# Finding a crystal with a required mean nearest-neighbour distance among crystals of space group R3m

We wish to identify which of 10 crystals of space group R3m comes within 0.040 Å of a mean nearest-neighbour distance of 2.137 Å. Each candidate is calculated separately in VASP with PBEsol.

To guide the search we use the mean atomic mass, which is known for each candidate and shown in the following table.

```
candidate    mean atomic mass (u)
InBN2                       38.41
GaHgSbSe                   117.76
ZnHg4S5                    102.80
Hf5Ge2SnC2                 118.04
Li2Mg2PN                    17.91
ZrTaSiC                     78.07
SnPbTeSe                   133.12
Al2GaIn2N5                  42.34
MgHg2PbTe4                 142.89
GaIn6Sb2As5                 98.34
```

It helps to know a trend seen in earlier results for crystals of space group R3m: a higher mean atomic mass usually comes with a larger mean nearest-neighbour distance. We rely on this trend when picking candidates.

The first candidate is ZnHg4S5, with a calculated mean nearest-neighbour distance of 2.473 Å. We are above the target, so we look for a lower mean atomic mass. The choice falls on ZrTaSiC, with 78.07 u, which gives 2.337 Å. A straight line through the last two results places the target at a mean atomic mass of about 41.70 u. Of the remaining candidates, Al2GaIn2N5 comes nearest, with 42.34 u, and it gives 1.944 Å. At this point the search has no crystal to propose. With 2.137 Å as the goal, the results so far and the rule we followed indicate a mean atomic mass between 42.34 u and 78.07 u for the wanted crystal. None of the remaining candidates has a value in that range. For reference, the closest result was that of Al2GaIn2N5, at 1.944 Å.